The task is to find the biaxial strain in the (010) plane at which Si2GeO6 (C222) has an in-plane stress of 2.7 GPa, within 0.3 GPa. Each trial is a PET-OMAD-S calculation in UPET. We are restricted to the settings -1.6, -0.8, +0.8 and +1.6 %, since runs are possible at these and at no others.

The opening run is made at -0.8 %, and it returns -1.4 GPa.

As the current value is too low and more stretching needs more tensile stress, the search moves to +1.6 %. This gives 2.7 GPa. That result is close enough to the target of 2.7 GPa, and the search ends after two runs.